Adjusting biaxial strain in its plane to reach a target minimum direct gap in WSeS (single layer)

For WSeS (single layer), the biaxial strain in its plane is sought at which the minimum direct gap equals 1.549 eV to within 0.009 eV. The calculations employ PBE and were run in SIESTA. It should be noted that results can be obtained only at -1, -0.5, 0, +0.5 and +1 %.

The initial run was made at 0 % and produced 1.602 eV. The value exceeds the target, but from one run it cannot be told which way to go. A second calculation at +1 % was carried out for this reason and yielded 1.503 eV.

A linear estimate from the last two results places the target at about +0.54 %. The run was made at +0.5 %, the closest setting available, and yielded 1.555 eV. The result is within the tolerance, so no further runs are required.

A summary of every run described above follows, listed in the order in which the runs were completed.

| strain (%) | minimum direct gap (eV) |
|---|---|
| 0 | 1.602 |
| 1 | 1.503 |
| 0.5 | 1.555 |